Selection from crystals of space group P3m1 that contain oxygen by refractive index

The search covers 9 crystals of space group P3m1 that contain oxygen, with the aim of finding a refractive index of 2.128 (tolerance 0.020). Candidates were calculated one after another with PBEsol in VASP. The table below lists the minimum direct gap of each candidate as known from earlier calculations.

```
candidate   minimum direct gap (eV)
ScGa2InO6                       2.0
ScGaO3                          2.7
YGaO3                           1.4
Zr2HfPb3O9                      3.0
YAlO3                           3.1
MgBeO2                          4.5
BaTiO3                          2.1
YInO3                           2.0
LuAlO3                          3.2
```

For crystals of space group P3m1 that contain oxygen, earlier results indicate that the refractive index tends to be lower when the minimum direct gap is larger. This was used to select the next candidate.

1. The search starts with BaTiO3, which gives 2.513.
2. The value lies above the target. LuAlO3, whose minimum direct gap is larger at 3.2 eV, was calculated next and gives 1.976.
3. Linear estimate: a minimum direct gap of about 2.9 eV. Nearest remaining candidate: Zr2HfPb3O9, with 3.0 eV. Result: 2.448.
4. The linear estimate from the last two results is a minimum direct gap of about 3.1 eV. The closest remaining candidate is YAlO3, with 3.1 eV, and it yields 2.022.

The search ended without a match. From the results obtained and the selection rule, the target crystal is expected to have a minimum direct gap between 3.0 eV and 3.1 eV, but none of the untried candidates falls in this interval. The closest value was obtained for YAlO3, at 2.022.